Tuning the volume per atom of Al3InAs2P2 (Pmm2) through the pressure

We search for the pressure that gives Al3InAs2P2 (Pmm2) a volume per atom of 23.37 Å³ within 0.03 Å³. The volume per atom is calculated with PBE in GPAW 26.7.0. Only the settings 0, 0.5, 1 and 1.5 GPa are available for calculation.

Run 1 is at 0 GPa and gives 23.47 Å³.

The last result was too high. The relevant physical fact is that pressure lowers the volume per atom. Accordingly, 1 GPa was chosen next. This run gave 23.15 Å³.

The last two runs, joined by a straight line, point to about 0.31 GPa. The closest available setting, 0.5 GPa, gives 23.31 Å³.

The settings 0 GPa and 0.5 GPa are neighbours among those available. The target of 23.37 Å³ lies between their results. Neither result is within the tolerance. The closer one comes from 0.5 GPa, with 23.31 Å³. A straight line between the two results reaches the target at about 0.31 GPa.